For W4SeS7 (Pm), the biaxial strain in the (001) plane is varied until the mean nearest-neighbour distance is 2.412 Å within 0.001 Å. Each run is a PBE+D3(BJ) calculation in VASP 6.6.1. The settings open to us are limited to -2.4, -1.6, -0.8 and 0 %.

The first run, at 0 %, gives 2.417 Å.

Stretching a crystal usually moves its atoms apart. With the current value too high, that points to -1.6 %, which gives 2.407 Å.

A linear estimate from the last two runs points to about -0.80 %. The closest available setting, -0.8 %, gives 2.412 Å.

This is within the tolerance, so the search ends.